# Crystals that contain oxygen: which one has the wanted minimum direct gap

We look for a minimum direct gap of 1.6 eV, within 0.1 eV, among 11 crystals that contain oxygen. One crystal is calculated at a time. The method is BEEF-vdW, and the program is VASP 6.6.1.

Earlier calculations give the formation energy for every candidate. They are listed here.

```
candidate         structure  formation energy (eV/atom)
BaSrO4                 Cmmm                       −1.98
La2O3                 P-3m1                       −3.52
K2TaNbO6              Fm-3m                       −2.64
Sb2SeO2              I4/mmm                       −0.89
YGaO3      cubic perovskite                       −2.48
SrBiAsO6               P312                       −1.59
TiO2                   C2/m                       −3.10
ScTaSn2O6             Fm-3m                       −2.32
Y2Si2O7                C2/m                       −3.32
LuNbO4               I4_1/a                       −3.21
LuGaO3     cubic perovskite                       −2.34
```

Among crystals that contain oxygen, a higher formation energy usually goes with a smaller minimum direct gap. The search uses this to pick the next candidate.

For Sb2SeO2, the first candidate, the minimum direct gap is 1.2 eV.

The value falls short of the target. The search moves to a lower formation energy. SrBiAsO6 has −1.59 eV/atom and gives 1.6 eV.

The result is within the tolerance of the target. This crystal is the answer, found after two runs.